We searched for the biaxial strain in the (111) plane at which the product of resistivity and mean free path of NbC (rock salt) equals 7.166 ×10⁻¹⁶ Ω m² to within 0.004 ×10⁻¹⁶ Ω m². All runs used AM05 as implemented in VASP. Runs can be performed at -0.8, 0, +0.8 and +1.6 %, and at no other setting.

The first run, at 0 %, gave 7.142 ×10⁻¹⁶ Ω m².

Since one run alone gives no direction and the value was too low, a second run followed at +0.8 %. It yielded 7.165 ×10⁻¹⁶ Ω m².

This lies within the tolerance of the target value. No further runs are needed.